Tuning the mean nearest-neighbour distance of Ga2BAs3 (P3m1) by changing the biaxial strain in the (0001) plane

Suppose we need the mean nearest-neighbour distance of Ga2BAs3 (P3m1) to be 2.2495 Å, to within 0.0010 Å. At which biaxial strain in the (0001) plane does that happen? Calculations with PBEsol in VASP 6.6.1 can tell us. For this question, the allowed settings are -1, 0, +1 and +2 %. A run at any other setting is not possible.

At 0 %, the first run comes out at 2.2590 Å. So far the value is too high. Since stretching a crystal usually moves its atoms apart, the next setting should lie on the side this points to, so we try −1 %. It gives 2.2498 Å. Here the result matches the target of 2.2495 Å within the tolerance, and the search ends.